Target: a volume per atom of 21.87 Å³ for Al5GaAs6 (Pmm2), within 0.03 Å³. The pressure is varied in GFN1-xTB runs with tblite 0.8.0. The only available settings are 0, 0.5, 1 and 2 GPa.

At 0 GPa, the first run gives 22.05 Å³. Because pressure lowers the volume per atom, a value that is too high points to 0.5 GPa as the next setting. It gives 21.88 Å³. With this result inside the tolerance, the search is complete.